To find the pressure at which Ir (fcc) has a lattice parameter a of 3.783 Å (within 0.002 Å), I ran a series of PET-OMAD-S calculations with UPET. We can run the calculation at 0, 5, 10 and 15 GPa and at no other setting.

At 0 GPa, the first result is 3.829 Å. The value so far is too high, and since pressure usually shortens the lattice parameters, the next setting to try is 10 GPa, which gives 3.799 Å. Following a linear estimate based on the last two runs, the target lies near 15.3 GPa. The nearest available choice, 15 GPa, gives 3.784 Å. That falls within the tolerance, so no further runs are needed.